### Selecting among crystals that contain phosphorus by minimum direct gap

The question to be answered is which of 11 crystals that contain phosphorus has a minimum direct gap of 2.097 eV, within 0.060 eV. The minimum direct gap is calculated for one candidate at a time with PBEsol+D3(BJ) in SIESTA 5.4.2.

For each candidate, the mean nearest-neighbour distance has been calculated previously. These values are collected in the table.

| candidate | mean nearest-neighbour distance (Å) |
|---|---|
| AlIn5P6 (P3m1) | 2.49 |
| Ga2InP3 (Imm2) | 2.38 |
| In5As2P3 (I-4m2) | 2.57 |
| In5As2P3 (R3m) | 2.56 |
| Al2InP3 (Imm2) | 2.38 |
| AlInP2 (R3m) | 2.40 |
| CaCd2P2 (P-3m1) | 2.65 |
| Ga4Sb2AsP (Pm) | 2.45 |
| Al4SbAs2P (Amm2) | 2.43 |
| GaP (zinc blende) | 2.35 |
| AlIn4SbAs5P (Cm) | 2.54 |

Among crystals that contain phosphorus, a larger mean nearest-neighbour distance has mostly been found to go with a smaller minimum direct gap. The choice of candidates is guided accordingly.

1. The search is begun with Al4SbAs2P, for which 0.639 eV is obtained.
2. A value below the target calls for a crystal with a smaller mean nearest-neighbour distance. The choice falls on GaP (2.35 Å), which yields 2.129 eV.

Since the target of 2.097 eV is met within the tolerance, this crystal is taken as the answer.